**Screening crystals that contain magnesium by band gap**

Among 12 crystals that contain magnesium, we looked for one with a band gap of 5.2 eV, allowing 0.2 eV, and evaluated the candidates one by one with HSE06 in the unnamed plane-wave code.

The table below lists the mean nearest-neighbour distance of each candidate, as known from earlier calculations.

```
candidate          mean nearest-neighbour distance (Å)
Mg2Cd3Se5 (I-4m2)                               2.6122
Mg2HfTiO6 (R3)                                  1.9668
Mg2Cd2Te3S (Cm)                                 2.6566
Mg3N2 (R-3c)                                    2.0856
MgTe (rock salt)                                2.9647
Mg3N2 (P6_3/mmc)                                2.0635
MgSnAsP (R3m)                                   2.5127
Ba2MgAs2 (Cmc2_1)                               2.9331
La3MgO (Pm-3m)                                  2.7760
MgTa2O6 (C2/m)                                  1.8781
MgZn2N2 (P-3m1)                                 2.0842
MgO (wurtzite)                                  1.9712
```

Earlier results for crystals that contain magnesium show that those with a larger mean nearest-neighbour distance mostly have a smaller band gap, which guides the choice among these candidates.

1. We started with MgSnAsP, which gives 0.4 eV.
2. The value is below the target, and the next candidate therefore has a smaller mean nearest-neighbour distance. For Mg2HfTiO6, with 1.9668 Å, the result is 5.6 eV.
3. A straight line through the last two results puts the target at a mean nearest-neighbour distance of about 2.0088 Å. Of the remaining candidates, MgO (1.9712 Å) comes nearest, and it gives 5.2 eV.

The result falls within the tolerance, so this is the crystal the search was looking for.